The task is to find, among 11 crystals of space group Imm2, one with a formation energy of -2.342 eV/atom to within 0.090 eV/atom. Candidates are calculated one by one with SevenNet-0 in SevenNet. For all candidates the mean atomic mass is available in advance:

| candidate | mean atomic mass (u) |
|---|---|
| W2MoN3 | 84.3 |
| Al3As2P | 43.6 |
| MgAl2Ga2CdO8 | 32.7 |
| Al2In3As4P | 72.9 |
| FeCoPt | 103.3 |
| Ba2Sr2BiSb | 130.1 |
| Al3AsP2 | 36.3 |
| Si4Ge5Pb | 68.3 |
| SrRu2PbO6 | 59.3 |
| HfTiNbN3 | 60.2 |
| SrCaTi2O6 | 31.9 |

For crystals of space group Imm2, earlier calculations indicate that the formation energy is mostly higher where the mean atomic mass is higher. The selection of candidates follows this trend.

The first calculation, for HfTiNbN3, yields -1.531 eV/atom. The result exceeds the target. The next candidate is therefore Al3AsP2, whose mean atomic mass is lower at 36.3 u, and it yields -0.599 eV/atom. The result for Al3AsP2 moved away from the target, against the rule of thumb, so the mean atomic mass evidently does not decide the matter alone. With the result above the target, SrCaTi2O6 follows, having a mean atomic mass of 31.9 u, which is lower. Its result is -3.173 eV/atom. With the result below the target, MgAl2Ga2CdO8 follows, having a mean atomic mass of 32.7 u, which is higher. Its result is -2.312 eV/atom. As the value meets the target of -2.342 eV/atom within the tolerance, the search ends with this crystal.